To find the share of Si replaced by C at which Si (P4_32_12) attains a lattice parameter c of 4.92 Å, within 0.10 Å, we performed a series of r2SCAN calculations with GPAW 26.7.0. Since runs are possible only at 0, 33.3, 58.3, 75 and 100 %, the answer is restricted to these values.

Starting at 58.3 %, we obtain 5.18 Å. The value is above the target, but a single point cannot reveal which way to move, so a further calculation at 100 % was performed. It gives 4.67 Å. From a linear estimate through the previous two runs, the target should lie at about 80 %. The closest setting that can be used is 75 %, and it gives 4.93 Å. This is close enough to the target of 4.92 Å to fall within the tolerance, which ended the search.